### Tuning the volume per atom of MgAlGaSe4 (I-4) by pressure

Target: volume per atom of MgAlGaSe4 (I-4) at 24.1 Å³ ± 0.1 Å³. Variable: pressure. Method LDA, program CP2K. Runs are available only at 0, 1, 2 and 4 GPa.

Start at 0 GPa. Result: 24.3 Å³.

Value so far is too high. Since pressure lowers the volume per atom, the next setting is 2 GPa, which gives 23.2 Å³.

Target lies between the results at 0 GPa and 2 GPa. Next run at 1 GPa: 23.7 Å³.

Neither 0 GPa nor 1 GPa gives a value within tolerance, although the target of 24.1 Å³ lies between the two results and no setting exists between them. 0 GPa is nearer, at 24.3 Å³. Interpolated setting for the target: about 0.3 GPa.